## Finding the biaxial strain in the (001) plane that gives MgIr2O4 (spinel) a wanted volume per atom

The task is to find the biaxial strain in the (001) plane at which the volume per atom of MgIr2O4 (spinel) reaches 11.66 Å³, within 0.01 Å³. We answer it with PBEsol calculations in VASP. Calculations are available only at 0, +1, +2 and +3 %, so the answer has to be chosen from among these settings.

The first run, at 0 %, gives 11.59 Å³. We know that stretching a crystal usually gives it more volume. With the value so far too low, this tells us to continue with +2 %, and that run yields 11.71 Å³.

A straight line through the last two runs reaches the target at about +1.2 %. The nearest available setting is +1 %, which gives 11.66 Å³. This is within the tolerance, so the search ends here after three runs.